The question was which of 11 crystals that contain gallium reaches a band gap of 4.480 eV within 0.200 eV, and we answered it by calculating one candidate at a time with HSE06 in VASP 6.6.1. We took structures that had already been relaxed with r2SCAN.

For each candidate the mean atomic mass was known beforehand, as the table shows.

```
candidate     structure  mean atomic mass (u)
GaInSb2            P3m1                 107.0
AlGa2P3           I-4m2                  43.2
GaInAg2O4         P-3m1                  58.0
ScV2GaO8            P-1                  28.7
Hf3GaN2            Immm                 105.5
ScGa2InO6         P-3m1                  39.5
GaIn3P4           P-43m                  67.3
Ga2GeO5            C2/c                  36.5
Ga4In2Sb3As3       P3m1                  91.5
SrGaBO4            Pnma                  33.2
GaInCdS4           P222                  60.7
```

In earlier results for crystals that contain gallium, the band gap was mostly smaller where the mean atomic mass was higher. The search uses this as a guide.

A first calculation for SrGaBO4 yields a band gap of 5.413 eV. The result exceeds the target, so the next choice was AlGa2P3, with its higher mean atomic mass of 43.2 u. It gives 2.295 eV. A linear estimate from the last two results points to a mean atomic mass of about 36.2 u. Among those left, Ga2GeO5 (36.5 u) is closest, with a result of 4.461 eV. With this the target of 4.480 eV is met within the tolerance, and this crystal is the answer.